The aim was to find the share of P replaced by As that brings the density of BeSiP2 (R3m) to 2.90 g/cm³, within 0.08 g/cm³. I calculated it with vdW-DF-cx in SIESTA. Calculations are possible at 0, 25, 75 and 100 % only, and at no other setting.

A first calculation at 100 % gives 4.04 g/cm³. The first run was at an extreme setting and gave a value that was too high. Only settings on one side of it remain, so I continued with 75 %, which gives 3.69 g/cm³. The linear estimate from the last two runs is about 19 %. I used 25 %, the nearest setting available, and it gives 2.90 g/cm³. This is within the tolerance, so I ended the search here.

The table below records every run, in the order in which I performed them.

```
share replaced (%)  density (g/cm³)
100                            4.04
75                             3.69
25                             2.90
```